Exercise: search 12 crystals of three elements for a mean nearest-neighbour distance of 1.6694 Å. The tolerance is 0.0400 Å. We calculate one candidate at a time with r2SCAN in the unnamed code. For all candidates, the mean atomic mass is known in advance. The values are as follows.

```
candidate	structure	mean atomic mass (u)
Mg2Ni3P	R-3m	42.61
TiSiO4	F-43m	23.32
V2Pb3O7	I4/mmm	69.62
ScAlN2	Pmmn	24.99
ScGaO3	Cm	32.54
NaSbSe2	Pmmn	75.67
Ti3InN	Pm-3m	54.49
AgAuSn8	C222	125.45
NbW2Mo3	C2/m	124.74
Al5Ni2Cu3	P4/mmm	44.29
Fe2PtSi	F-43m	83.71
ZrNb3C4	R-3m	52.25
```

We can use a trend found in earlier results for crystals of three elements. In these crystals, the mean nearest-neighbour distance is mostly larger where the mean atomic mass is higher. That guides our choice.

A first calculation for AgAuSn8 yields a mean nearest-neighbour distance of 2.8970 Å. The last result lies above the target. We pick ScAlN2, since its mean atomic mass of 24.99 u is lower. Its result is 2.0745 Å. Too high. Next comes TiSiO4, with a lower mean atomic mass of 23.32 u. It yields 1.6481 Å. The result agrees with the target 1.6694 Å within the tolerance. The search ends with this crystal after three runs.